**Biaxial strain in the (0001) plane needed to reach a target density in Si3Ge3N8 (R3)**

For Si3Ge3N8 (R3), the question is which biaxial strain in the (0001) plane gives a density of 4.659 g/cm³, within 0.010 g/cm³. Calculations with PBEsol, run in Quantum ESPRESSO 7.5, are used to answer it. The runs were limited to -1.5, -0.75, 0, +0.75 and +1.5 %, and any answer has to be chosen from among these settings.

The first run, at 0 %, gives 4.706 g/cm³. Because stretching a crystal usually lowers its density, a result that is too high tells us which side to search on. The next run uses +1.5 % and gives 4.600 g/cm³. A straight line through the last two runs reaches the target at about +0.67 %. The nearest available setting is +0.75 %, which gives 4.653 g/cm³. Since this lies within the tolerance, the search is finished.

All runs discussed so far are collected in the following table, in the order they were made.

```json
[
  {"strain (%)": 0, "density (g/cm³)": 4.706},
  {"strain (%)": 1.5, "density (g/cm³)": 4.600},
  {"strain (%)": 0.75, "density (g/cm³)": 4.653}
]
```